### A target mean nearest-neighbour distance in crystals of space group Imm2

The goal: among 11 crystals of space group Imm2, find a mean nearest-neighbour distance of 2.464 Å. Within 0.030 Å is fine. The mean nearest-neighbour distance comes from LDA, run in CP2K, candidate by candidate. The table lists the mean atomic mass for each candidate. We have those numbers already.

| candidate | mean atomic mass (u) |
|---|---|
| AlGaInN3 | 42 |
| Si7GeSn2 | 51 |
| Si2SnC3 | 35 |
| AlGaInSb3 | 96 |
| Sc2Al2GaAs5 | 59 |
| Mg5ZnCdSe7 | 61 |
| Si3Ge5Pb2 | 86 |
| ScAlGaN3 | 31 |
| GaIn4P5 | 68 |
| Si2Ge3Sn | 65 |
| Al3AsP2 | 36 |

Earlier results on crystals of space group Imm2 tell us something. Mean atomic masses and mean nearest-neighbour distances mostly rise together there. A higher mean atomic mass points to a larger mean nearest-neighbour distance. That guides the search.

For ScAlGaN3, the mean nearest-neighbour distance is 2.054 Å. That's our starting point.

Below target. Next is Mg5ZnCdSe7, whose mean atomic mass is higher, at 61 u. We get 2.694 Å.

From the last two points, a straight line gives a mean atomic mass of roughly 50 u. Si7GeSn2 is closest among the rest, at 51 u. We get 2.400 Å.

Linear estimate: a mean atomic mass of about 53 u. Closest remaining: Sc2Al2GaAs5, at 59 u. Value: 2.470 Å.

That matches 2.464 Å. This is the one. It took four runs.